Using PBEsol in Quantum ESPRESSO 7.5, we search for the strain along [100] under uniaxial stress that gives Al2GaN3 (I4/mmm) a density of 5.24 g/cm³, within 0.01 g/cm³. At settings other than 0, +1, +2 and +3 %, no runs could be done.

The first run, at 0 %, gives 5.28 g/cm³.
Up to this point the value was too high. It is known that stretching a crystal usually lowers its density, so the search moved to +2 % and obtained 5.21 g/cm³.
A linear estimate from the last two runs puts the target at about +1.1 %, so the next run is at +1 %, the nearest setting available. It gives 5.24 g/cm³.
The result lies close enough to 5.24 g/cm³ to count as a match, and the search stopped here.